The exercise asked which of 12 crystals of space group Cc had a band gap of 2.02 eV, within 0.10 eV. The band gap was calculated with PBE in GPAW 26.7.0, one candidate at a time. From earlier calculations, the formation energy was available for all candidates, as shown here.

```
candidate  formation energy (eV/atom)
CsGaTeS                       -0.9015
CuAgAsS3                      -0.1108
AlGa2As3                      -0.3907
GeSeS                         -0.2930
AgHgAsS3                      -0.1442
HfCO4                         -2.1067
TiSi2N4                       -0.9473
NaHgAsS3                      -0.4506
ZnCdHgTe3                     -0.3693
AlAgSeS                       -0.6874
SrAgAsS3                      -0.7785
Si2CSO                        -0.8005
```

The choice was guided by earlier results for crystals of space group Cc: among them, a higher formation energy mostly came with a smaller band gap. The first candidate was Si2CSO, whose band gap came out as 2.66 eV. Since the last result was too high, a candidate with a higher formation energy was taken. For NaHgAsS3 (-0.4506 eV/atom), 1.68 eV was obtained. Drawing a straight line through the last two results, we estimated that the target lay at a formation energy of about -0.5720 eV/atom. The closest remaining candidate was AlAgSeS (-0.6874 eV/atom), which gave 1.44 eV. The result for AlAgSeS moved away from the target, against the rule of thumb, so formation energy was not all that counted. The search went on. Since the value was below the target, the search moved to a lower formation energy with SrAgAsS3, at -0.7785 eV/atom, which gave 1.97 eV. This crystal met the target within the tolerance, and the search ended after four runs.